Which of 11 crystals of space group P2_1 has a band gap of 2.46 eV, within 0.10 eV? The band gap is calculated for one candidate at a time, with PBEsol in ABINIT.

Earlier calculations give the formation energy of each candidate. The table lists them.

```
candidate,formation energy (eV/atom)
ZrTiO4,-3.30
CoRuSi2,-0.66
AlGaInN3,-0.71
YAlGaN3,-1.23
VMnSi2,-0.51
LiAgSe,-0.62
AlInAsN3,-0.24
YAlInN3,-1.04
AlInBN3,-0.79
YTaO4,-3.30
YNbO4,-3.18
```

Among crystals of space group P2_1, a higher formation energy mostly goes with a smaller band gap. Earlier results show this. We use it to pick the next candidate.

1. We start with AlInAsN3. The result is 1.24 eV.
2. The value is below the target. Next is YAlGaN3, with a lower formation energy of -1.23 eV/atom. It gives 2.35 eV.
3. That is too low. So a crystal with a lower formation energy comes next: ZrTiO4, whose formation energy is -3.30 eV/atom. It gives 2.59 eV.
4. That is too high. So a crystal with a higher formation energy comes next: YNbO4, whose formation energy is -3.18 eV/atom. It gives 2.59 eV.

After four runs, no match has turned up. The guiding rule, together with these results, places the wanted formation energy between -3.18 eV/atom and -1.23 eV/atom. No candidate left to try lies inside that window. Of all the crystals computed, YAlGaN3 came nearest, with 2.35 eV.